We search for the pressure that brings the lattice parameter c of AuPdSn8 (C222) to 6.31 Å within 0.01 Å, using PBE in GPAW. Runs are available at 0, 2, 4 and 8 GPa and at no other setting.

We start at 2 GPa and obtain 6.47 Å. It is known that pressure usually shortens the lattice parameters. As the present result is too high, the search continues with 8 GPa and finds 6.31 Å. The result lies within the tolerance, which ends the search after two runs.